Finding the thickness of a film with (010) faces that gives NiSi (Pmmn) the wanted work function

For NiSi (Pmmn), I look for the thickness of a film with (010) faces that brings the work function to 4.982 eV, with a tolerance of 0.010 eV. Each run is a PBEsol calculation in Quantum ESPRESSO 7.5. The settings at which I am able to carry out runs are 4.9, 6.5, 8.2 and 9.8 Å.

At 8.2 Å the calculation gives 4.936 eV. This falls short of the target. To learn which way the value moves, I need a second run, and at 9.8 Å I get 4.976 eV. This is within the tolerance, so the search ends here.